**Mean nearest-neighbour distance of Cr2N (P-31m) as a function of biaxial strain in the (0001) plane**

This search varies the biaxial strain in the (0001) plane for Cr2N (P-31m). The target is a mean nearest-neighbour distance of 1.895 Å, give or take 0.001 Å. The calculations use PBEsol in the unnamed code. Runs are possible only at -0.75, 0, +0.75 and +1.5 %.

First run: at 0 %, the value is 1.900 Å. So far the result is too high. Since stretching a crystal usually moves its atoms apart, the next run uses −0.75 %. The result is 1.896 Å. The tolerance is met, so the search ends. It took two runs in total.